**Matching a set lattice parameter b for Ca2Zn3O5 (Immm) by varying the pressure**

At which pressure does the lattice parameter b of Ca2Zn3O5 (Immm) come to 4.00 Å, within 0.01 Å? Calculations with PBEsol, run in SIESTA, are used to find out. Runs can be carried out at 0, 4, 8 and 16 GPa, and nowhere in between.

The first run, at 0 GPa, gives 4.13 Å. At this stage the result is too high. It is known that pressure usually shortens the lattice parameters, so the search moved to 8 GPa, which gave 4.06 Å.

A linear estimate from the last two runs puts the target at roughly 14.9 GPa. The closest setting available is 16 GPa, and it gives 4.00 Å. As this is within the tolerance around the target, the search ends.